Task: find the strain along [11-20] under uniaxial stress at which BN (R3m) has a uniaxial stress of 7.7 GPa (tolerance 2.0 GPa). Method: LDA, in SIESTA. Only the settings -2, -1, +1 and +2 % are available for calculation.

Run 1 (-1 %): -9.2 GPa.

It is known that more stretching needs more tensile stress. With the value too low, the search moves to +2 %, which gives 17.2 GPa.

A straight line through the last two runs reaches the target at about +0.9 %. The nearest available setting is +1 %, which gives 8.8 GPa.

The result lies within the tolerance around the target 7.7 GPa. The search stops after three runs.